The search covers 14 single layers that contain sulfur and looks for a minimum direct gap of 0.6 eV, allowing 0.1 eV. Candidates are calculated singly with PBE+D3(BJ), using the unnamed plane-wave code. The following table gives the mean nearest-neighbour distance of the candidates, taken from calculations made earlier.

| candidate | mean nearest-neighbour distance (Å) |
|---|---|
| W3Se2S4 | 2.44 |
| Hf4PtSe2S8 | 2.52 |
| SiSeS | 2.37 |
| GeSnSe3S | 2.54 |
| Al2SeS | 2.38 |
| ZrSnS4 | 2.56 |
| Ga3SeS2 | 2.37 |
| MoSeS | 2.44 |
| Bi2Sb2Te5S | 2.93 |
| PtSn2Se2S4 | 2.49 |
| ZrSeS | 2.60 |
| Nb2W3Se5S5 | 2.47 |
| Sb4Te3S3 | 2.75 |
| TaNbWSe4S2 | 2.49 |

In earlier results for single layers that contain sulfur, crystals whose mean nearest-neighbour distance is larger mostly have a minimum direct gap that is smaller, which serves as a guide for the selection.

The first candidate is SiSeS, whose minimum direct gap comes out as 1.4 eV.

With the last result too high, GeSnSe3S is chosen next for its larger mean nearest-neighbour distance of 2.54 Å. Its calculation gives 0.5 eV.

The result matches the target of 0.6 eV within the tolerance, so the search stops with this crystal.